The shear modulus of crystals that contain gallium: a screening study

To identify which of 12 crystals that contain gallium has a shear modulus of 35.1 GPa, within 0.5 GPa, candidates are calculated singly with PET-OMAD-S in UPET. Earlier calculations give the following values of formation energy for the candidates.

```
candidate    structure  formation energy (eV/atom)
AlGa2In2As5        R3m                     -0.2631
GaAs              Pa-3                     -0.1927
Ga3As2P          I-4m2                     -0.3365
Al2Ga2InP5        Imm2                     -0.4163
Al2Ga3InP6          P1                     -0.4149
AlGa4As5          Imm2                     -0.3330
AlGa2SbAs2      Pmn2_1                     -0.2636
Ga2CuAgSe4          P1                     -0.3777
Y2AlGa2N5        I-4m2                     -1.0072
Al2Ga3InN6          Cm                     -0.7722
GaAlSb2           Ima2                     -0.1186
GaIn4P5          I-4m2                     -0.2292
```

In earlier results for crystals that contain gallium, the shear modulus is mostly lower when the formation energy is higher. This relation is used to select the next candidate.

For Ga3As2P, the first candidate, the shear modulus comes out as 38.5 GPa.

Since the value exceeds the target, a crystal with a higher formation energy is chosen next. This is AlGa2SbAs2, at -0.2636 eV/atom, which gives 35.1 GPa.

This lies inside the tolerance, which identifies this crystal as the one sought.